Locating a specified bulk modulus among crystals of space group P4/mmm

This memo records a search among 12 crystals of space group P4/mmm for a bulk modulus of 92.02 GPa within 6.00 GPa, calculating one candidate at a time with PBEsol in VASP 6.6.1.

For each candidate, volume per atom is already available from earlier calculations:

```
candidate  volume per atom (Å³)
CuRh                      12.61
Co2AgMo                   12.74
LiInPt2                   15.25
NbAg                      16.77
TaAl3                     16.43
Sc3AlCu2                  17.39
AlCdS2F                   16.08
Ti2Al5Co                  14.53
RbCu4S3                   17.32
Ba2TiTaO6                 13.19
Sr2HfSnO6                 13.58
Cd2SeS                    21.08
```

Earlier results for crystals of space group P4/mmm show that a larger volume per atom mostly goes with a lower bulk modulus. This guides the choice among crystals of space group P4/mmm.

1. Candidate 1: Ba2TiTaO6. Result: 181.74 GPa.
2. To bring the value down, a crystal with a larger volume per atom is taken: NbAg, at 16.77 Å³. Its result is 166.42 GPa.
3. The last value is too high. Moving to a larger volume per atom, the next candidate is Cd2SeS, with 21.08 Å³. It gives 77.19 GPa.
4. The result is below the target, so the next candidate has a smaller volume per atom: Sc3AlCu2, at 17.39 Å³. It gives 91.00 GPa.

This crystal meets the target of 92.02 GPa within tolerance. The search ends after four runs.